### Selecting from crystals with the half-Heusler structure by linear thermal expansion coefficient at 300 K

Sought is the one among 9 crystals with the half-Heusler structure whose linear thermal expansion coefficient at 300 K equals 17 ×10⁻⁶/K within 1 ×10⁻⁶/K. Each candidate is calculated in turn with PBEsol using VASP.

From earlier calculations, the bulk modulus of every candidate is already known, as listed below.

| candidate | bulk modulus (GPa) |
|---|---|
| ScAuGe | 109 |
| ScAuSn | 102 |
| ScAuSi | 118 |
| InNiSn | 94 |
| AlGaAu | 105 |
| ZrPdSn | 132 |
| LiZnSb | 47 |
| MgPtSb | 103 |
| HfPdSn | 138 |

Earlier results for crystals with the half-Heusler structure show that those with a higher bulk modulus mostly have a smaller linear thermal expansion coefficient at 300 K. This guides the choice of candidates. The search begins with ScAuSi, which gives 9 ×10⁻⁶/K. For InNiSn, chosen for its lower bulk modulus of 94 GPa after a result that was too low, the calculation gives 15 ×10⁻⁶/K. Since the result is too low, the next candidate has a lower bulk modulus. LiZnSb, with 47 GPa, gives 17 ×10⁻⁶/K. The target of 17 ×10⁻⁶/K is met within the tolerance by this crystal, and no further candidates are needed.